**Searching crystals of three elements for a target density**

The task: find one of 12 crystals of three elements whose density is 10.733 g/cm³, within 0.200 g/cm³. We calculate candidates one by one with PBE in the unnamed plane-wave code.

For all candidates the mean atomic mass is known in advance. Here it is:

\begin{tabular}{lrr}
\hline
candidate & structure & mean atomic mass (u) \\
\hline
AlCuO2 & P4mm & 30.6 \\
NaAu4Sb2 & R-3m & 150.6 \\
SiGe4Sn & P3m1 & 72.9 \\
SrLiN & P4\_2/mmc & 36.2 \\
Al5GaN6 & Cm & 24.1 \\
LiCuS & half-Heusler & 34.2 \\
Co4NiCu3 & P2 & 60.6 \\
Cd4SeS3 & Pmm2 & 78.1 \\
Si3PbO8 & Cmmm & 35.0 \\
YScSi & I4/mmm & 54.0 \\
NaTe2O6 & Fd-3m & 41.6 \\
AlFe3Co & Cm & 50.7 \\
\hline
\end{tabular}

The choice follows a trend from earlier results for crystals of three elements: a higher mean atomic mass mostly comes with a higher density.

We start with AlFe3Co. The result is 7.138 g/cm³. We need a higher value, so we move to a higher mean atomic mass. Cd4SeS3 has 78.1 u and gives 4.821 g/cm³. Against expectation, Cd4SeS3 takes us further from the target. Other factors besides the mean atomic mass matter. We keep searching. We need a higher value, so we move to a higher mean atomic mass. NaAu4Sb2 has 150.6 u and gives 10.679 g/cm³. So this crystal is the one we want. The search ends.